Target: a mean nearest-neighbour distance of 2.6460 Å for MoTeSe (P-6m2), within 0.0010 Å. Setting varied: biaxial strain in the (0001) plane. Method: rev-vdW-DF2 in VASP 6.6.1. Only the settings 0, +1.2, +2.4 and +3.6 % can be used here, so any value in between has to be judged from these runs.

Run 1 is at 0 % and yields 2.6385 Å. At this point the result is too low. It is known that stretching a crystal usually moves its atoms apart. Following that, the next run uses +2.4 %, and the value there is 2.6553 Å.

A straight line through the last two runs reaches the target at about +1.1 %. The nearest available setting is +1.2 %, which gives 2.6466 Å. This is acceptably close to the target of 2.6460 Å, so the search is complete.